**Selecting from crystals that contain calcium by minimum direct gap**

We seek a crystal among 14 crystals that contain calcium with a minimum direct gap of 3.723 eV, within 0.200 eV. The minimum direct gap is computed for one candidate at a time. The calculations use SCAN in VASP 6.6.1. The geometry of each crystal was first relaxed with r2SCAN. The following table shows the mean atomic mass for each candidate. These values are known in advance.

| candidate | mean atomic mass (u) |
|---|---|
| Ca2PbO4 (Pbam) | 50.19 |
| Ca4CCl4 (I4/mmm) | 34.90 |
| CaMoO4 (I4_1/a) | 33.34 |
| CaCO3 (R-3c) | 20.02 |
| Ca2GeO4 (Pbam) | 30.97 |
| SrCaZr2O6 (P4/mmm) | 40.61 |
| Ba2CaTi3O9 (P-3m1) | 40.16 |
| CaCO3 (P321) | 20.02 |
| CaC2 (I4/mmm) | 21.37 |
| CaZnO2 (I4_1/amd) | 34.36 |
| CaCdBiF (P4/nmm) | 95.12 |
| BaCaTi2O6 (P4/mmm) | 36.91 |
| CaAlSbS (R3m) | 55.22 |
| SrCaOsH6 (F-43m) | 36.00 |

For crystals that contain calcium, mean atomic masses and minimum direct gaps mostly move in opposite directions in earlier results. So a higher mean atomic mass points to a smaller minimum direct gap. The choice follows this rule.

The search begins with CaCdBiF. It gives 0.420 eV. Too low. The next candidate needs a lower mean atomic mass. We take CaAlSbS, at 55.22 u. The result is 1.876 eV. The result lies below the target. So we move to a lower mean atomic mass. CaZnO2, with 34.36 u, gives 3.557 eV. This crystal meets the target of 3.723 eV. The search stops here.